Which of 13 crystals that contain strontium reaches a band gap of 3.8 eV within 0.2 eV? I address this with optB88-vdW calculations in CP2K, one candidate after another. The geometries come from an earlier relaxation with r2SCAN, not from the method used for the properties. The mean atomic mass is already known for every candidate and is listed below.

| candidate | mean atomic mass (u) |
|---|---|
| SrCaAsI (Pmm2) | 82 |
| Sr6BiAsN2 (Fm-3m) | 84 |
| Sr6BiPN2 (Fm-3m) | 79 |
| Ba3SrTa2O9 (P6_3/mmc) | 67 |
| SrMg2InGe (I4mm) | 65 |
| SrCu2As2 (P-3m1) | 73 |
| SrMg2InSn (I4mm) | 74 |
| SrTi2PbO6 (P4/mmm) | 49 |
| SrC2S2N2 (C2/c) | 29 |
| Sr2MgTeO6 (Fm-3m) | 42 |
| Sr3ZrHf2O9 (P4/mmm) | 57 |
| Sr2Au3PdGe4 (Ibam) | 116 |
| Sr2HfTiO6 (P4/mmm) | 50 |

I guide the selection by a trend seen in earlier results for crystals that contain strontium: a higher mean atomic mass mostly comes with a smaller band gap.

A first calculation for SrMg2InSn yields 0.0 eV. The result falls short of the target. I therefore choose SrC2S2N2, whose mean atomic mass is lower at 29 u, and obtain 3.8 eV. The value agrees with 3.8 eV within the tolerance, so this crystal is the answer to the search.